Calculations with PBEsol in GPAW were used to find the pressure at which the volume per atom of MgZn3Se2S2 (P3m1) came to 19.590 Å³, to within 0.100 Å³. Runs were available for 0, 2, 4 and 8 GPa, and only for these.

The run at 0 GPa came first and yielded 21.619 Å³.

It is known that pressure lowers the volume per atom. With the value too high, 4 GPa was chosen next and gave 20.484 Å³.

Taking a straight line through the previous two runs, the target lay at about 7.2 GPa. 8 GPa was the nearest setting available and gave 19.601 Å³.

This lay close enough to 19.590 Å³, and the search was ended after three runs.